We looked for the pressure at which In2NiCu2Ag (P-6m2) has a lattice parameter c of 5.3666 Å, to within 0.0030 Å, using SevenNet-0 in SevenNet. Calculations could be set up at 0, 1.5, 3 and 4.5 GPa and at no other settings.

The search began at 1.5 GPa. The result was 5.3885 Å. Because pressure usually shortens the lattice parameters and the last result was too high, the next setting followed directly: 4.5 GPa. Its run gave 5.3459 Å. A straight line through the last two runs reached the target at about 3.0 GPa. The nearest available setting was 3 GPa, which gave 5.3668 Å. This was within the tolerance, so the search ended after three runs.